Searching crystals of space group C2 that contain oxygen for a target minimum direct gap

Target: a minimum direct gap of 4.03 eV, within 0.20 eV, among 8 crystals of space group C2 that contain oxygen. Candidates are computed one by one using r2SCAN in VASP. The mean atomic mass is already known for all candidates:

| candidate | mean atomic mass (u) |
|---|---|
| SnSiO4 | 35.13 |
| Ga3AsP2O12 | 29.89 |
| HfSi2GeO8 | 36.27 |
| Cd3Cu2Sn3O8 | 59.28 |
| Zn2Cd3Sn3O8 | 59.51 |
| SiGe3O8 | 31.16 |
| Na2TaNbO6 | 41.58 |
| SiGeO4 | 27.45 |

For crystals of space group C2 that contain oxygen, earlier results mostly pair a higher mean atomic mass with a smaller minimum direct gap, and this guides the search.

First up is Cd3Cu2Sn3O8: 0.94 eV.

Too low. Next is Ga3AsP2O12, with the lower mean atomic mass of 29.89 u, giving 4.62 eV.

A linear estimate from the last two results points to a mean atomic mass near 34.60 u, so we take SnSiO4 (35.13 u), the nearest remaining, and get 3.67 eV.

From a straight line through the last two points, the mean atomic mass should be near 33.14 u. We choose SiGe3O8, with 31.16 u, and obtain 4.48 eV.

No untried candidate has a mean atomic mass between 31.16 u and 35.13 u, the range indicated by the results and the search rule. The search therefore ends after four runs without a match, with SnSiO4 closest at 3.67 eV.